Which of 13 crystals that contain germanium has a product of resistivity and mean free path of 8.4 ×10⁻¹⁶ Ω m², within 0.4 ×10⁻¹⁶ Ω m²? The product of resistivity and mean free path is calculated with PBEsol in VASP, one candidate at a time. The Fermi velocity of each candidate, known from earlier calculations, is listed below.

| candidate | mean Fermi velocity (×10⁵ m/s) |
|---|---|
| NbGe3 (I4/mmm) | 4.9 |
| WSiGe2 (P-4m2) | 3.1 |
| TaWGe (I4mm) | 4.7 |
| LiPd2Ge (Heusler) | 7.1 |
| InCdGe (half-Heusler) | 8.5 |
| TiNbGe2 (R-3m) | 3.5 |
| ZrTiGe2 (P2/m) | 3.5 |
| MgInGe (half-Heusler) | 8.1 |
| NiRuGe2 (P4/mmm) | 4.2 |
| IrRuGePb (P4mm) | 4.0 |
| TiGe2 (I4/mmm) | 4.4 |
| WGe2 (I4/mmm) | 4.7 |
| Ta2Ge (CdI2 type) | 4.0 |

Among crystals that contain germanium, those with a higher Fermi velocity have mostly had a smaller product of resistivity and mean free path in earlier results, and the search uses this.

1. For TiGe2, the first candidate, the product of resistivity and mean free path is 10.7 ×10⁻¹⁶ Ω m².
2. Too high. Next is a crystal with a higher Fermi velocity: NbGe3, at 4.9 ×10⁵ m/s. It gives 7.3 ×10⁻¹⁶ Ω m².
3. The value falls short of the target, so the next candidate has a lower Fermi velocity. TaWGe, at 4.7 ×10⁵ m/s, gives 8.3 ×10⁻¹⁶ Ω m².

This meets the target within the tolerance, so the search ends here with this crystal.